Search for a given band gap among crystals of three elements

Calculations with PBE+D3(BJ) in Quantum ESPRESSO 7.5, done one candidate at a time, are used to find which of 13 crystals of three elements has a band gap of 1.0 eV within 0.1 eV. The geometries used here come from an earlier relaxation with PBE.

Each candidate's mean atomic mass, known beforehand, is given in the following table.

```
candidate,structure,mean atomic mass (u)
NaLuO2,I4_1/amd,57.5
CdZnS2,Pmc2_1,60.5
CuSeO4,Cmcm,34.4
Mg2SnO4,Imma,33.0
In4PN3,P-43m,66.5
SnSiO4,Cc,35.1
ZnSnN2,Pna2_1,53.0
La2CdSi,Amm2,104.6
CuSbTe2,R3m,110.1
GaInO3,R32,46.5
NaAg4Br5,C2/m,85.4
Hg7Se5S2,R3m,133.1
GaIn3O6,R3,51.0
```

For crystals of three elements, earlier results show that the band gap is mostly smaller where the mean atomic mass is higher. This rule guides which candidate comes next. For La2CdSi, the first candidate, the calculation gives 0.0 eV. With the result too low, NaAg4Br5 is chosen for its lower mean atomic mass of 85.4 u. It returns 1.1 eV. That value meets the target of 1.0 eV, so this crystal is the one looked for.